The task is to find the pressure at which Sc2AlGaO6 (R3) has a volume per atom of 9.990 Å³, to within 0.030 Å³. The calculations use SevenNet-l3i5 in SevenNet. Keep in mind that runs are possible only at 0, 2.5, 5, 7.5 and 10 GPa.

The starting run at 0 GPa comes out at 10.520 Å³. So far the result is too high. We know that pressure lowers the volume per atom, and this tells us which side to move to. The next setting is 2.5 GPa, and it gives 10.373 Å³. A linear estimate from the last two runs puts the target near 9.0 GPa. We run at 10 GPa, the closest available setting, and get 9.988 Å³. With this, we are within the tolerance of the target, and no further runs are needed.